Which of 12 crystals that contain gallium has a formation energy of -1.5742 eV/atom, within 0.1000 eV/atom? To answer this, the formation energy of one candidate after another is calculated with MACE-MPA-0+D3(BJ) in MACE. For each candidate, the mean nearest-neighbour distance has been computed before. The following table lists these values.

```
candidate       structure  mean nearest-neighbour distance (Å)
GaInCdSe4             I-4                               2.4982
ZnAlGaO4             Imma                               1.9435
GdGaO3                R3c                               2.0255
GaInO3                 R3                               2.0061
GaIn3Se2S2            R3m                               2.5579
AlGa3In2Sb3As3         Cm                               2.5440
Al3GaO6                Pm                               1.8775
Ga3AsP2            Cmc2_1                               2.3761
GaAlN2                 Cm                               1.9065
Ga8Se5S3             P3m1                               2.4152
Lu2YGaO6            P-6m2                               2.0842
Y2Sc3GaN6              Cm                               2.2097
```

In earlier results for crystals that contain gallium, candidates with a larger mean nearest-neighbour distance have mostly had a higher formation energy. This is used here to narrow the choice. The first calculation, for GdGaO3, yields a formation energy of -2.8855 eV/atom. As the result falls short of the target, we turn to a crystal with a larger mean nearest-neighbour distance, namely Ga3AsP2 (2.3761 Å), which yields -0.3781 eV/atom. Joining the last two results with a straight line points to a mean nearest-neighbour distance of about 2.2089 Å. Among those still untried, Y2Sc3GaN6 (2.2097 Å) is nearest, and its result is -1.6343 eV/atom. This crystal is therefore the one that was looked for, and the search ends here.